Finding the biaxial strain in the (001) plane that gives Mg2SeS (P-4m2) the wanted mean nearest-neighbour distance

We want to find the biaxial strain in the (001) plane at which Mg2SeS (P-4m2) has a mean nearest-neighbour distance of 2.482 Å, give or take 0.001 Å. To find it, we run PBEsol in the unnamed plane-wave code. Runs exist for -2, -1, 0, +1 and +2 %. Those are the only settings we can pick from.

At 0 %, the first calculation comes out at 2.487 Å. The current value is too high. It is known that stretching a crystal usually moves its atoms apart. Following that, the next setting is −1 %, with a result of 2.482 Å. That meets the target of 2.482 Å within the tolerance. The search took two runs in total.